**Picking a crystal from crystals that contain titanium by its formation energy**

Which of these 10 crystals that contain titanium has a formation energy of -1.245 eV/atom, within 0.090 eV/atom? I calculated the formation energy with MACE-MPA-0 in MACE 0.3.16, one candidate at a time.

For each candidate, the mean nearest-neighbour distance from earlier calculations is as follows.

| candidate | structure | mean nearest-neighbour distance (Å) |
|---|---|---|
| ZrTiS4 | Pmmn | 2.43 |
| Ti2SiPbO6 | P4/mmm | 2.12 |
| Ti2SnPbSe6 | P4/mmm | 2.68 |
| TiTa2Nb2N5 | C2/m | 2.15 |
| TiCu | NiAs type | 2.49 |
| TiRu6Si3Ge3 | P3m1 | 2.45 |
| TiCu2Mo | P4mm | 2.59 |
| TiMo3 | Pm-3n | 2.59 |
| YSc2TiO6 | P4/mmm | 2.16 |
| TiNiSi4 | P4/mmm | 2.40 |

I chose the next candidate using a trend from earlier results for crystals that contain titanium: where the mean nearest-neighbour distance is larger, the formation energy is mostly higher as well.

1. The first candidate is YSc2TiO6, and its formation energy comes out as -2.692 eV/atom.
2. Since the result is below the target, I picked ZrTiS4, with a larger mean nearest-neighbour distance of 2.43 Å. Its result is -1.284 eV/atom.

That matches the target of -1.245 eV/atom within the tolerance, so this crystal is the one, found after two runs.